### Locating the biaxial strain in the (001) plane at which TiAlAs (Fdd2) attains a target mean nearest-neighbour distance

Using GPAW at the PBE level, we search for the biaxial strain in the (001) plane at which TiAlAs (Fdd2) attains a mean nearest-neighbour distance of 2.7320 Å, to within 0.0040 Å. The search is restricted to the discrete settings 0, +1.2, +2.4 and +3.6 %.

At 0 %, the first run returns 2.6480 Å.

The present value is too low. Because stretching a crystal usually moves its atoms apart, the appropriate next setting is +2.4 %, and this yields 2.7047 Å.

A straight line through the last two runs reaches the target at approximately +3.6 %. The nearest available setting, +3.6 %, gives 2.7331 Å.

This value meets the target within the tolerance, and no further calculations are required.